For NbVN2 (Imm2), we search for the thickness of a film with (100) faces that gives a density of states near the Fermi level of 0.818 states/eV per atom within 0.020 states/eV per atom. The calculations use PBEsol in CP2K 2026.2. The available settings are 4.3, 5.7, 7.1 and 8.5 Å, and no others.

The search begins at 7.1 Å, where the result is 0.361 states/eV per atom. The value is too low. With only one run we cannot tell the direction, so we try 4.3 Å as well and obtain 0.822 states/eV per atom. This is close enough to the target of 0.818 states/eV per atom, which ends the search after two runs.